**Matching a wanted band gap within crystals that contain oxygen**

The aim is to find which of 9 crystals that contain oxygen has a band gap of 3.6 eV to within 0.2 eV. Candidates are taken one at a time and calculated with r2SCAN+D3(BJ) in VASP.

The table below lists the mean atomic mass of each candidate, which is already known.

```
candidate,mean atomic mass (u)
AuO2F6 (P-1),38.11
SrSnO3 (I4/mcm),50.87
ZnSn5O6 (Pmm2),62.91
GaInO3 (Cmc2_1),46.51
GaInO3 (P6_3/mmc),46.51
CdAl2O4 (spinel),32.91
H2O (Cmc2_1),6.00
Al2O3 (R3m),20.39
Ba4SnPbO8 (Cmmm),71.66
```

In crystals that contain oxygen, as earlier results show, the band gap mostly decreases as the mean atomic mass becomes higher. This served as our guide in the search.

We start with H2O, which gives 6.2 eV.

Since the value is too high, the next choice is AuO2F6, with a higher mean atomic mass of 38.11 u. Its result is 0.0 eV.

The next candidate is chosen with a straight line through the last two results, which meets the target at a mean atomic mass of about 19.47 u. This is closest to Al2O3 (20.39 u), which gives 5.2 eV.

A linear estimate from the last two results gives a mean atomic mass of about 25.84 u. The closest remaining candidate is CdAl2O4, at 32.91 u. It gives 3.5 eV.

This crystal is the one the search was after. Finding it took four runs in total.